For InCu7O4 (C2/m), we look for the biaxial strain in the (001) plane that gives a band gap of 0.59 eV, to within 0.01 eV. Each run is an r2SCAN calculation in the unnamed plane-wave code. The choice is restricted to 0, +0.75, +1.5 and +2.25 %, since these are the only settings at which a run can be made.

At +0.75 %, the starting point, the result is 0.55 eV.

The value is too low, but from one run we cannot tell the direction. So we try +2.25 %, which gives 0.64 eV.

By a straight-line estimate from the two latest runs, we need about +1.42 %. The closest setting is +1.5 %, which gives 0.59 eV.

The search is finished, since this value is close enough to 0.59 eV. It took three runs.